We sought the biaxial strain in the (001) plane at which the density of Zr2CuSb3 (P-4m2) reached 7.925 g/cm³ to within 0.020 g/cm³, using PBEsol calculations in VASP 6.6.1. Runs were possible only at -1, 0, +1 and +2 %.

Starting at 0 %, we obtained 7.890 g/cm³. So far the value had been too low. As stretching a crystal usually lowers its density, the search continued at -1 %, where the result was 7.979 g/cm³. No available setting reached the target of 7.925 g/cm³ within the tolerance. It lay between the results for the neighbouring settings -1 % and 0 %, of which 0 % was closer at 7.890 g/cm³. Drawing a straight line between the two gave about -0.4 %.